Here we search for the biaxial strain in the (0001) plane that brings the lattice thermal conductivity at 300 K of MgCO3 (R-3c) to 15.18 W/(m K), to within 0.10 W/(m K). Each trial is a calculation with PBEsol in VASP. Only -0.75, 0, +0.75 and +1.5 % are available as settings for the runs, and any answer must be chosen from among them.

A first run at 0 % gives us 15.83 W/(m K). That lies above the target, and one run alone cannot tell us the direction. A second run at -0.75 % gives 16.56 W/(m K). A linear estimate from the last two runs points to roughly +0.67 %. The nearest setting we can use is +0.75 %, which gives 15.12 W/(m K). This is close enough to 15.18 W/(m K) to count as a match, so no further runs are needed. In total we made three runs.